Which share of Te replaced by Se gives Mg2Cd2HgTe5 (C2) a volume per atom of 33.48 Å³, within 0.60 Å³? We answer this with r2SCAN calculations in the unnamed plane-wave code. The answer has to come from a fixed set of settings, because runs are possible only at 0, 40, 60, 80 and 100 %.

The first run, at 100 %, gives 27.90 Å³.

Our first choice is the setting at one end of the range, and the result is too low. Only one side is left to search. We continue with 60 %, which gives 30.53 Å³.

We fit a straight line to the last two runs and read off about 15 %. The run at 0 %, nearest to that, gives 34.69 Å³.

Since 0 % and 60 % bracket the target, we try 40 %, which lies between them, and get 31.92 Å³.

The search ends without a match. Between the neighbouring settings 0 % and 40 % the result crosses 33.48 Å³, yet both miss the tolerance. 0 % gives the nearest value, 34.69 Å³, and the crossing lies at about 17 % by linear interpolation.